**Finding a target minimum direct gap among crystals of space group I-42m**

The target is a minimum direct gap of 5.0 eV, with a tolerance of 0.2 eV. The candidates are 11 crystals of space group I-42m. The minimum direct gap comes from mBJ calculations in VASP, one crystal at a time. All calculations start from structures that had been relaxed with r2SCAN. Known values of mean atomic mass for the candidates:

```
candidate   mean atomic mass (u)
NaLaZr2O6                     44
CdAg2GeSe4                    90
LaLuAl2O6                     46
CaHfAl2O6                     37
Cu2HgGeS4                     66
Zn2AlAgSe4                    73
BaHfAl2O6                     47
CdCu2SnTe4                   109
ZnAu2SnS4                     88
ZrHf2SnSe8                   100
HfAl2PbO6                     54
```

For crystals of space group I-42m, the minimum direct gap mostly falls as the mean atomic mass rises. Earlier results show this. The choice of the next candidate follows it.

First candidate: HfAl2PbO6, with a minimum direct gap of 4.3 eV.

This is too low. A crystal with a lower mean atomic mass is next: LaLuAl2O6, with 46 u. It gives 5.0 eV.

That is close enough to 5.0 eV. This crystal is the one looked for.